This section searches for the biaxial strain in the (100) plane that brings the volume per atom of AlB5As6 (Pm) to 15.829 Å³, to within 0.040 Å³, using rev-vdW-DF2 calculations in VASP. Calculations can be run only at the settings 0, +1, +2 and +3 %, so the answer has to be taken from among these values.

The first run, at 0 %, gives 15.352 Å³. It is known that stretching a crystal usually gives it more volume. As the value obtained so far is too low, the search moves to +2 %, and the result there is 15.853 Å³.

The result lies within the tolerance, and the search stops here. An interpolation between the runs places the exact value of 15.829 Å³ at about +1.90 %.